At which pressure does SiGe4C3 (Pmm2) have a volume per atom of 16.488 Å³, to within 0.200 Å³? Calculations with rev-vdW-DF2 in VASP are used to answer this. The available settings are 0, 2, 4 and 8 GPa, and runs at settings in between are not possible.

The first run, at 0 GPa, gives 17.567 Å³. The value so far is too high. Because pressure lowers the volume per atom, the next run uses 4 GPa, which gives 15.591 Å³. A straight line through the last two runs reaches the target at about 2.2 GPa. The nearest available setting is 2 GPa, which gives 16.461 Å³. That is close enough to 16.488 Å³, and the search stops after three runs.